Target: a minimum direct gap of 2.659 eV for Ta3NbO10 (Pm), to within 0.020 eV, by varying the strain along [010] under uniaxial stress. Calculations were done with PBE in GPAW. Only -1, -0.5, 0, +0.5 and +1 % can be used as settings for the runs.

Starting at 0 %, we obtain 2.424 eV. The value is below the target. With only one point the direction is unclear, so a second run at −0.5 % was made, giving 2.619 eV.

Right direction, not far enough: the run at −1 % yields 2.668 eV. Close enough to 2.659 eV, so the search is complete.